Which of 12 crystals of space group Cm that contain oxygen has a maximum zone-centre phonon frequency without LO shift of 3239.76 cm⁻¹, within 40.00 cm⁻¹? The maximum zone-centre phonon frequency without LO shift is calculated with MACE-MPA-0 in MACE, one candidate at a time.

Earlier calculations give the following values of mean nearest-neighbour distance for the candidates.

| candidate | mean nearest-neighbour distance (Å) |
|---|---|
| Mg2MoSiO7 | 1.7787 |
| CsAgH4SO5 | 1.4848 |
| Y2TaAsO8 | 1.9560 |
| ZnSnO3 | 1.9881 |
| Y2TaSbO8 | 2.0238 |
| MgGeO3 | 1.8515 |
| Y2TaNO8 | 1.8478 |
| Zn3SnO4 | 2.0294 |
| HfTiN2O | 2.0411 |
| LaY2Sc3O9 | 2.1422 |
| ZrHfN2O | 2.1359 |
| Y2TaPO8 | 1.8886 |

As a guide, earlier data on crystals of space group Cm that contain oxygen show that the maximum zone-centre phonon frequency without LO shift is mostly lower for those whose mean nearest-neighbour distance is larger.

For ZnSnO3, the first candidate, the maximum zone-centre phonon frequency without LO shift comes out as 648.97 cm⁻¹. This is below the target, so the next candidate has a smaller mean nearest-neighbour distance: Mg2MoSiO7, with a mean nearest-neighbour distance of 1.7787 Å. It gives 931.18 cm⁻¹. With the result too low, the search turns to a smaller mean nearest-neighbour distance. CsAgH4SO5, with 1.4848 Å, gives 3241.04 cm⁻¹. The result agrees with the target of 3239.76 cm⁻¹ within the tolerance. The search ends with this crystal.